Adjustment of the biaxial strain in the (001) plane for a chosen volume per atom of Zr2VRu3Si3 (Amm2)

Calculations with GPAW at the PBEsol level were used to find the biaxial strain in the (001) plane for which the volume per atom of Zr2VRu3Si3 (Amm2) lies within 0.030 Å³ of 15.045 Å³. Only a fixed set of settings could be run, namely -1, 0, +1 and +2 %.

I began at -1 %, which gave 14.674 Å³. It is known that stretching a crystal usually gives it more volume. Because the current value was too low, this pointed to +1 % as the next setting, and the run there gave 15.029 Å³. With this value inside the tolerance, I ended the search, having made two runs.